## Band gap among crystals of space group Pnma

Using r2SCAN in VASP, the band gap of 11 crystals of space group Pnma is calculated one candidate at a time until one lies within 0.2 eV of 2.1 eV.

For each candidate, the formation energy from earlier calculations is given in the table.

```
candidate	formation energy (eV/atom)
HfPdSi	-0.988
Fe3C	0.127
ZnBiS	-0.328
GaPO4	-2.325
BaGaBO4	-2.672
LiZnF3	-2.816
LaSi	-0.806
Cs2O	-1.081
CoWP	-0.374
NbTlS3	-0.929
Y2O3	-3.838
```

Among crystals of space group Pnma, a higher formation energy has mostly gone with a smaller band gap in earlier results, and the search uses this as a guide.

We start with CoWP, which gives 0.0 eV.

This lies below the target. With its lower formation energy of -0.988 eV/atom, HfPdSi is calculated next and gives 0.0 eV.

Below the target, the search moves to a lower formation energy and takes GaPO4 (-2.325 eV/atom). This gives 4.6 eV.

The value is too high, so we turn to Cs2O, whose formation energy is higher at -1.081 eV/atom. Its result is 2.2 eV.

The crystal matches the target value 2.1 eV within the tolerance, which ends the search.